Which of 8 crystals that contain chlorine has a density of states near the Fermi level of 0.19 states/eV per atom, within 0.03 states/eV per atom? We calculate the density of states near the Fermi level for one candidate at a time, with AM05 in SIESTA. Earlier calculations give the following volume per atom for the candidates:

<table>
<tr><th>candidate</th><th>volume per atom (Å³)</th></tr>
<tr><td>FeCl2 (rutile)</td><td>19.9</td></tr>
<tr><td>Cu2NCl (P3m1)</td><td>14.2</td></tr>
<tr><td>Cd2SbCl (R-3m)</td><td>26.2</td></tr>
<tr><td>V2Sb2P3Cl3 (Pmm2)</td><td>22.0</td></tr>
<tr><td>AuSbAsCl (R3m)</td><td>23.8</td></tr>
<tr><td>Cd2AsCl (R-3m)</td><td>23.3</td></tr>
<tr><td>MgZr2As3Cl (P4/mmm)</td><td>21.7</td></tr>
<tr><td>Cd2PCl (R-3m)</td><td>21.9</td></tr>
</table>

The choice is guided by earlier results for crystals that contain chlorine: there, a larger volume per atom mostly means a lower density of states near the Fermi level. MgZr2As3Cl comes first and gives 0.34 states/eV per atom. Above target. The next candidate, Cd2AsCl, has a larger volume per atom of 23.3 Å³ and gives 0.19 states/eV per atom. This crystal is therefore the one looked for. Search complete after two runs.